This search determined the biaxial strain in the (001) plane at which the volume per atom of TiGeO4 (P-42_1m) equalled 9.819 Å³ within 0.010 Å³, using r2SCAN in VASP 6.6.1. At no setting other than -2.25, -1.5, -0.75 and 0 % was a run possible.

The first run, at 0 %, gave 9.911 Å³.
It was known that stretching a crystal usually gives it more volume. As the value was too high, −1.5 % was chosen next, and it gave 9.721 Å³.
A linear estimate from the last two runs gave about −0.73 %, and the calculation was therefore made at −0.75 %, the nearest setting, yielding 9.815 Å³.
This was within the tolerance, and the search ended.